The search covers 13 crystals that contain magnesium, and ends when a candidate with a minimum direct gap of 3.2 eV, within 0.1 eV, is found. Each WC calculation is done in SIESTA. Earlier calculations give the following volume per atom for the candidates:

| candidate | structure | volume per atom (Å³) |
|---|---|---|
| MgHgS2 | P-4m2 | 24.4 |
| MgHgO2 | R-3m | 13.4 |
| MgZn2O3 | I-4m2 | 11.9 |
| MgCdTe2 | I-42d | 34.2 |
| Mg3ZnSe4 | P3m1 | 25.7 |
| MgSc2S4 | spinel | 21.4 |
| Mg2Ag2CS | P4mm | 17.6 |
| MgZn2Cd2S5 | R3m | 22.4 |
| MgZnO2 | R-3m | 9.6 |
| MgO | P4_2/mnm | 12.7 |
| MgSiO3 | R32 | 8.8 |
| Mg5Cd3S8 | P222 | 23.6 |
| Mg2SiO4 | spinel | 9.5 |

The choice is guided by earlier results for crystals that contain magnesium: in these, the minimum direct gap is mostly smaller where the volume per atom is larger.

1. Mg2SiO4 is tried first and gives 4.7 eV.
2. Too high, so Mg2Ag2CS is chosen next for its larger volume per atom of 17.6 Å³. Its result is 0.3 eV.
3. The last two results, joined by a straight line, reach the target at a volume per atom of approximately 12.3 Å³. The next candidate is therefore MgO (12.7 Å³), giving 3.2 eV.

This is the crystal that matches 3.2 eV, so the search finishes here.